### Tuning the lattice parameter a of LiHf2BiO6 (I-42m) through the pressure

We searched for the pressure that gave LiHf2BiO6 (I-42m) a lattice parameter a of 5.5407 Å, within 0.0090 Å. The calculations used PBEsol in VASP 6.6.1. The available settings were 0, 4, 8 and 16 GPa. No others could be used.

At 0 GPa, the first run gave 5.5955 Å.

The current value was too high. The next step followed from the fact that pressure usually shortens the lattice parameters. We chose 8 GPa. It gave 5.4973 Å.

The linear estimate from the last two runs was about 4.5 GPa. The nearest setting we could use was 4 GPa. There the value was 5.5445 Å.

This lay within the tolerance of the target, so we stopped.